We searched for the biaxial strain in the (0001) plane at which the density of Pt2Si (P-62m) equals 15.62 g/cm³ to within 0.02 g/cm³. All runs used PW91 as implemented in SIESTA 5.4.2. Runs can be performed at -2.4, -1.2, 0, +1.2 and +2.4 %, and at no other setting.

The starting point was 0 %, which gave 15.46 g/cm³.

So far the result is too low. It is known that stretching a crystal usually lowers its density. The search therefore moves to -2.4 %. There the value is 15.63 g/cm³. This meets the tolerance. In total, the search required two runs.